## Identification of a crystal with a given Debye temperature among crystals of space group P31m

This section searches 10 crystals of space group P31m for a Debye temperature of 883.98 K within 20.00 K, calculating one candidate at a time with PBE in VASP. From earlier calculations, the mean nearest-neighbour distance of the candidates is as follows.

```
candidate     mean nearest-neighbour distance (Å)
MgZn5O6                                      2.00
Al3Ga2InSb6                                  2.71
Hf2TiSi3C6                                   1.95
Al2Ga3InP3N3                                 2.10
Si5PbC6                                      1.92
HfTi2Si3C6                                   1.94
GaIn5P6                                      2.50
B6As2PN3                                     1.72
ScAl5N6                                      1.91
Zn5BeO6                                      1.86
```

The selection relies on a trend found earlier for crystals of space group P31m: a larger mean nearest-neighbour distance mostly accompanies a lower Debye temperature.

1. GaIn5P6 is calculated first and gives 306.00 K.
2. Being below the target, the result points to a crystal with a smaller mean nearest-neighbour distance. For B6As2PN3, with 1.72 Å, the calculation gives 877.84 K.

This is the crystal that was looked for, and the search stops here.